We calculate the effective electron mass of 8 crystals that contain tantalum one by one with PW91 in VASP 6.6.1 until one reaches 0.452 mₑ within 0.030 mₑ.

The table shows the band gap of every candidate, taken from earlier calculations.

```
candidate	structure	band gap (eV)
TaSbO5	Pm	1.06
Li2TaNbS6	R3	0.85
TaTlPb2O6	Fm-3m	2.05
Li2TaNbSe6	R3	0.39
KLiTaNbO6	R3	2.68
Ba3SrTaNbO9	P3m1	3.17
NaLiTaNbO6	R3	3.20
TaPb2BiO6	Fm-3m	0.66
```

Among crystals that contain tantalum, a larger band gap mostly goes with a larger effective electron mass, according to earlier results. The search uses this to pick candidates. We start with Ba3SrTaNbO9, which gives 0.979 mₑ. We are above the target and move to a smaller band gap: TaSbO5, at 1.06 eV, yields 0.471 mₑ. After two runs, TaSbO5 gives 0.471 mₑ and meets the target.